## Matching a wanted maximum zone-centre phonon frequency without LO shift within crystals that contain oxygen

Candidates: 10 crystals that contain oxygen. Target maximum zone-centre phonon frequency without LO shift: 887.75 cm⁻¹, within 20.00 cm⁻¹. Method: PBE in VASP 6.6.1, one candidate at a time. Earlier calculations supply the mean nearest-neighbour distance for each candidate. The table below gives them.

| candidate | structure | mean nearest-neighbour distance (Å) |
|---|---|---|
| Ba2TiO4 | I4/mmm | 2.2340 |
| TiO | rock salt | 2.1426 |
| Li2ScAlO4 | P-3m1 | 1.8388 |
| LiSbO2 | R-3m | 2.3390 |
| LaTiAlGeO6 | F-43m | 2.0625 |
| Al2InCuO4 | P-6m2 | 1.9619 |
| TiTaGaO6 | P4_2nm | 1.9828 |
| CaMoGeO6 | P312 | 1.9774 |
| HfSi2SnO8 | P2 | 1.8406 |
| AgHgO | half-Heusler | 2.5628 |

For crystals that contain oxygen, mean nearest-neighbour distance and maximum zone-centre phonon frequency without LO shift tend to move in opposite directions. Earlier results show a larger mean nearest-neighbour distance mostly paired with a lower maximum zone-centre phonon frequency without LO shift. This steers the choice.

The opening candidate, LaTiAlGeO6, yields 809.39 cm⁻¹. That is too low. The next candidate has a smaller mean nearest-neighbour distance: TiTaGaO6, at 1.9828 Å. It gives 808.08 cm⁻¹. The rule of thumb fails for TiTaGaO6. The result moved away from the target. The mean nearest-neighbour distance is only a partial guide. Since the value is too low, we choose Al2InCuO4, whose mean nearest-neighbour distance is smaller at 1.9619 Å. Its result is 762.21 cm⁻¹. Against expectation, Al2InCuO4 moved the result away from the target. The mean nearest-neighbour distance does not explain everything. With the value too low, a candidate with a smaller mean nearest-neighbour distance follows. HfSi2SnO8, whose mean nearest-neighbour distance is 1.8406 Å, gives 884.28 cm⁻¹. This crystal meets the target of 887.75 cm⁻¹. The search stops.